Finding the biaxial strain in the (001) plane at which Mg4ZnO5 (I4/m) reaches a wanted density

For Mg4ZnO5 (I4/m), we ask which biaxial strain in the (001) plane gives a density of 4.350 g/cm³, with a tolerance of 0.010 g/cm³, and answer it with PBEsol runs in SIESTA 5.4.2. Runs can be performed at -2, -1, 0, +1 and +2 %, but not at any intermediate setting.

Our first run is at +1 % and gives 4.168 g/cm³. The value we have is too low, and stretching a crystal usually lowers its density. This places the next run at 0 %, which returns 4.227 g/cm³. A linear estimate from the last two results points to about −2.1 %, so we run at −2 % and obtain 4.345 g/cm³. The run at −2 % gives 4.345 g/cm³ and meets the target, so the search ends after three runs.

Here is the full list of runs, in the same order as they were made.

```
strain (%)	density (g/cm³)
1	4.168
0	4.227
-2	4.345
```